At which pressure does the bulk modulus of Si (diamond) reach 126 GPa, within 2 GPa? We answer this with calculations using PBEsol in VASP 6.6.1. The calculations can be done only at 0, 2, 4, 6 and 8 GPa.

We start at 4 GPa. The result is 110 GPa.

The value falls short of the target. A second run is needed to see the trend. At 0 GPa we get 94 GPa.

The last two runs give a linear estimate of about 8.0 GPa. The nearest available setting is 8 GPa. There we get 126 GPa.

This value is close enough to the target. No further runs are needed.